This entry seeks a crystal with an elastic constant C12 of 24.5 GPa, within 2.0 GPa, among 11 crystals of space group P-4m2. Each candidate is calculated in turn with PBEsol, using VASP 6.6.1. For each candidate, the volume per atom has already been calculated. The values are as follows.

| candidate | volume per atom (Å³) |
|---|---|
| TlCuS2 | 21.810 |
| LiInSe2 | 25.645 |
| TiSnC2 | 14.432 |
| Y2O3 | 15.317 |
| ScAlGa2N4 | 11.825 |
| In4Sb3As | 32.974 |
| In4Sb3N | 28.666 |
| In4Sb3P | 32.137 |
| MgHgS2 | 23.912 |
| B2SbP | 14.487 |
| AlInP2 | 22.744 |

Within crystals of space group P-4m2, earlier work shows that a lower elastic constant C12 is mostly found together with a larger volume per atom, and candidates are chosen accordingly. Starting with In4Sb3As, one obtains 22.2 GPa. The result falls short of the target. The next candidate is therefore In4Sb3P, whose volume per atom is smaller at 32.137 Å³, and it yields 22.8 GPa. The result falls within the tolerance of the target, so this is the crystal being sought.